Calculations with PBE in GPAW 26.7.0 are used to determine the thickness of a film with (110) faces at which the surface energy of ZnS (zinc blende) equals 0.415 J/m², within a tolerance of 0.003 J/m². Calculations can be carried out only at the following settings: 3.9, 7.7, 11.6 and 15.4 Å.

At 3.9 Å, the calculation yields 0.321 J/m². An extreme setting was tried first. Its result falls short of the target, which leaves settings on one side only. Next: 11.6 Å, with 0.421 J/m².

The target lies between the results at 3.9 Å and 11.6 Å, so the next run is made at 7.7 Å, between them. It gives 0.414 J/m². The result falls within the tolerance, and the search stops after three runs.